Calculations with PBEsol in VASP 6.6.1 are used to find, among 12 crystals that contain oxygen, one whose bulk modulus equals 160.19 GPa within 7.00 GPa. One candidate is calculated at a time.

Earlier calculations give the following values of formation energy for the candidates.

```
candidate                  formation energy (eV/atom)
KNa3O2 (Pn-3m)                                -1.1290
KLaSn2O6 (P4/mmm)                             -2.2366
HfGeO4 (P4/nbm)                               -2.7110
VIn2PO8 (Amm2)                                -2.1046
Pb2SeSO6 (Pm)                                 -1.2479
TiO2 (C2/m)                                   -3.1631
Sr2HfTiO6 (P4/mmm)                            -3.3650
CsAgO (Cmcm)                                  -0.7889
KLaZr2O6 (Pmm2)                               -3.3058
Zn2AlGa2InO8 (C2/m)                           -1.9934
YTaSiGeO8 (I-4m2)                             -2.7695
MoPbO3 (cubic perovskite)                     -1.6555
```

In earlier results for crystals that contain oxygen, the bulk modulus was mostly lower when the formation energy was higher. This tendency is used to select among the candidates.

1. For TiO2, the first crystal calculated, the bulk modulus is 194.32 GPa.
2. To bring the result down, a crystal with a higher formation energy is chosen, namely YTaSiGeO8 at -2.7695 eV/atom, and it yields 204.21 GPa.
3. Contrary to the tendency assumed, YTaSiGeO8 gives a result further from the target. Other factors besides the formation energy evidently play a part. As the result exceeds the target, the next candidate should have a higher formation energy. KLaSn2O6, with -2.2366 eV/atom, yields 156.94 GPa.

The result is close enough to 160.19 GPa, so this is the crystal that was looked for. The search took three runs.